The thickness of a film with (11-20) faces required for a set density of states near the Fermi level in NbN (WC type)

Exercise: at which thickness of a film with (11-20) faces does the density of states near the Fermi level of NbN (WC type) reach 0.33 states/eV per atom, within 0.01 states/eV per atom? We answer this with r2SCAN+rVV10 calculations in the unnamed plane-wave code. Consider only 5.8, 8.8, 11.7 and 14.6 Å, since runs at any other setting are not possible here.

Start with 5.8 Å. The result is 0.57 states/eV per atom. At the outermost setting the value is too high. The remaining candidates all lie on one side, and the next is 8.8 Å. This run gives 0.52 states/eV per atom. Right direction, too small a step. At 11.7 Å the calculation gives 0.39 states/eV per atom. The change was in the right direction but insufficient. Continuing to 14.6 Å gives 0.33 states/eV per atom. This lies within the tolerance, and the search ends.

The complete sequence of runs is summarized below.

| thickness (Å) | DOS within 0.2 eV of the Fermi level (states/eV per atom) |
|---|---|
| 5.8 | 0.57 |
| 8.8 | 0.52 |
| 11.7 | 0.39 |
| 14.6 | 0.33 |